**Choice of the share of Te replaced by Se for a prescribed Debye temperature of CdTe (zinc blende)**

Objective: the share of Te replaced by Se at which CdTe (zinc blende) has a Debye temperature of 177.48 K, to within 1.00 K. Method: PET-OMAD-S as implemented in UPET 0.3.1. Calculations are available only at the following settings: 0, 25, 50, 75 and 100 %.

Starting at 50 %, the calculation returns 164.18 K. Too low. To determine the trend, a second run is made at 25 %, yielding 158.11 K. The change was in the wrong direction. Reversing to 75 % gives 170.97 K. The last step moved toward the target but not far enough. The next run, at 100 %, gives 177.74 K. This agrees with the target within the tolerance. The search ends after four runs.

The following table gives each run described above, in the order in which it was made.

\begin{tabular}{lr}
\hline
share replaced (\%) & elastic Debye temperature (K) \\
\hline
50 & 164.18 \\
25 & 158.11 \\
75 & 170.97 \\
100 & 177.74 \\
\hline
\end{tabular}